For Ta4NbVN6 (P-6), we are looking for the pressure that gives a volume per atom of 10.740 Å³ within 0.010 Å³. Each run is a PBEsol calculation in VASP 6.6.1. Runs are only possible at 0, 2.5, 5 and 7.5 GPa.

At 0 GPa, the starting point, the result is 10.905 Å³.

So far the result is too high. Since pressure lowers the volume per atom, we moved to 5 GPa next, and that gave 10.737 Å³.

This meets the target of 10.740 Å³ within the tolerance, and the search is finished.